This page records a search for the pressure that brings the volume per atom of AlGa5N6 (Cm) to 11.260 Å³ (tolerance 0.020 Å³), using PBE as implemented in VASP. Results can be obtained at 0, 2.5, 5 and 7.5 GPa, but not at intermediate or further settings.

The value obtained at 0 GPa, the starting point, is 11.572 Å³. So far the value is too high. It is known that pressure lowers the volume per atom. The search therefore continues with 5 GPa, and the result is 11.264 Å³. This result is close enough to the target, within the stated tolerance, and the search ends at this point.